Films that contain indium: search for a prescribed band gap

This section describes a search among 11 films that contain indium for one whose band gap equals 0.896 eV, within 0.050 eV. Each candidate is calculated individually with PBEsol in VASP 6.6.1. The following table gives the mean nearest-neighbour distance of each candidate, taken from previous calculations.

```
candidate            crystal structure                    film  mean nearest-neighbour distance (Å)
Ga5InAs6(10-10)                   P31m                   6.1 Å                               2.4460
In3Ru(001)                    P4_2/mnm                  10.8 Å                               2.6629
In4SbAsP2(010)                      Cm                  10.7 Å                               2.5798
GaInPt(110)               half-Heusler                  10.9 Å                               2.6269
TaInO4(010)                       P2/c                   5.8 Å                               1.9394
Al2GaInSb4(11-20)                  R3m                  11.0 Å                               2.6724
In3SbAsP(010)                     Imm2                  10.9 Å                               2.6192
Ga5In3Sb2N10(11-20)                  –  8 Å, Sb at the surface                               1.9552
AlIn2Sb2P(11-20)                  P3m1                   8.7 Å                               2.5980
AlGaIn3P5(11-20)                   R3m                   8.1 Å                               2.4113
GaInAsN(11-20)                     R3m                   3.6 Å                               2.0868
```

Previous calculations on films that contain indium show a tendency for the band gap to be smaller when the mean nearest-neighbour distance is larger. This tendency informs the choice of the next candidate. For AlGaIn3P5(11-20), the first crystal considered, the calculation gives 1.291 eV. As the result is too high, a candidate with a larger mean nearest-neighbour distance is taken next. For In4SbAsP2(010) (2.5798 Å), the calculation gives 0.767 eV. The value lies below the target. The search therefore moves to Ga5InAs6(10-10), whose mean nearest-neighbour distance of 2.4460 Å is smaller, and obtains 0.879 eV. This is the crystal that was sought, and the search concludes here.